I wanted the shear strain between [001] and [100] at which Al6Ni5Cu (Cmmm) has a mean nearest-neighbour distance of 2.4839 Å, to within 0.0010 Å. To find it, I ran MACE-MPA-0 in MACE 0.3.16. The only settings available for runs are 0, +1.2, +2.4 and +3.6 %.

Starting at 0 %, I get 2.4879 Å.

Since the starting setting was already an extreme one and the result was too high, I could only move in one direction. The next run, with +1.2 %, gives 2.4841 Å.

This lies within the tolerance, which ends the search after two runs.